The pressure at which ZrH2 (I4/mmm) has an elastic constant C44 of 38.2 GPa (tolerance 0.7 GPa) is determined from a series of PET-OMAD-S calculations with UPET. Calculations are available only at 0, 5, 10 and 15 GPa.

The search begins at 0 GPa with a result of 23.0 GPa.

The value from the first run, taken at the outermost setting, was too low. This left one side of the range open, and 5 GPa was tried next, with the result 33.1 GPa.

Since the change was in the right sense but too small, 15 GPa is tried next, giving 39.4 GPa.

Since the results at 5 GPa and 15 GPa bracket the target, 10 GPa is tried next and gives 36.1 GPa.

The search ends without a match. Settings 10 GPa and 15 GPa are neighbours and their results enclose 38.2 GPa, yet both fall outside the tolerance. Closest: 15 GPa, 39.4 GPa. Interpolated setting for the target: about 13.2 GPa.

Runs are tabulated below in the sequence in which they were performed.

| pressure (GPa) | C44 (GPa) |
|---|---|
| 0 | 23.0 |
| 5 | 33.1 |
| 15 | 39.4 |
| 10 | 36.1 |